**Search for the pressure at which SrTiO3 (cubic perovskite) reaches a given band gap**

At which pressure does the band gap of SrTiO3 (cubic perovskite) reach 2.98 eV, within 0.01 eV? Calculations with HSE03 in VASP answer this. The structures were relaxed beforehand with PBE. Calculations can be run at 0, 4, 8, 12 and 16 GPa and at no other settings.

A first run at 12 GPa yields 3.07 eV. The value is too high. With only one run the direction is unknown, so the next run probes 16 GPa and gives 3.11 eV. A straight line through the last two runs reaches the target at about 3.0 GPa. The nearest available setting, 4 GPa, gives 2.98 eV. The result lies within the tolerance of the target, and the search stops after three runs.